## Target volume per atom of MgZnO2 (R-3m): scan over biaxial strain in the (0001) plane

We searched for the biaxial strain in the (0001) plane that brought the volume per atom of MgZnO2 (R-3m) to 10.099 Å³, within 0.020 Å³, using PBE calculations in Quantum ESPRESSO 7.5. Calculations were possible only at -1.5, -0.75, 0, +0.75 and +1.5 %, so the search was restricted to these settings.

At 0 %, the first calculation gave 9.893 Å³. Because stretching a crystal usually gives it more volume, a value that was too low pointed towards +0.75 %. The run at +0.75 % gave 9.999 Å³. A linear estimate from the last two runs put the target at about +1.46 %, so we ran at +1.5 %, the closest setting available. It gave 10.105 Å³. That result was close enough to 10.099 Å³, so the search stopped after three runs.